Among 10 crystals of space group P4/mmm, we look for a crystal whose mean nearest-neighbour distance equals 2.6810 Å within 0.0400 Å. Each candidate is calculated in turn with PBEsol in Quantum ESPRESSO.

The table collects the mean atomic mass of the candidates, which we know before starting.

\begin{tabular}{lr}
\hline
candidate & mean atomic mass (u) \\
\hline
SrZrAl2O6 & 33 \\
NiAg & 83 \\
NbVN2 & 43 \\
AlTlBi2 & 162 \\
Ca2MgAsN & 39 \\
NiMo & 77 \\
CuRuSi2 & 55 \\
KNaI2 & 79 \\
SrCaF4 & 34 \\
Sr2ZrRuO6 & 46 \\
\hline
\end{tabular}

Among crystals of space group P4/mmm, a higher mean atomic mass mostly goes with a larger mean nearest-neighbour distance in earlier results. We use this trend to choose the next candidate.

1. The first candidate, CuRuSi2, gives 2.5255 Å.
2. The value falls short of the target, and we choose NiMo, whose mean atomic mass is higher at 77 u. It gives 2.6000 Å.
3. Being below the target, this points to a crystal with a higher mean atomic mass, and NiAg, at 83 u, yields 2.6587 Å.

With this result, the search finds the crystal that matches the target of 2.6810 Å.